# Searching sheets that contain phosphorus for a target electron affinity

Using HSEsol in VASP, candidates from 10 sheets that contain phosphorus are calculated one after the other until one has an electron affinity within 0.06 eV of 4.10 eV. Structures were relaxed beforehand with PBEsol.

The table below collects the band gap of each candidate, known from previous calculations.

```
candidate,band gap (eV)
GeSnPI,1.44
BP,1.34
SnPHO3,5.10
AlGaPBr,0.95
P2Se3,2.62
SnPHSe3,2.00
SnPHS3,2.79
GeSnPBr,1.23
VPC2,0.67
Al2PBr,1.01
```

Earlier results for sheets that contain phosphorus show that those with a larger band gap mostly have a smaller electron affinity. This guides the choice among the candidates.

1. First candidate: Al2PBr, with an electron affinity of 4.23 eV.
2. Too high. Next is BP, which has a larger band gap (1.34 eV), giving 4.09 eV.

Close enough to 4.10 eV. This crystal is the one, found after two runs.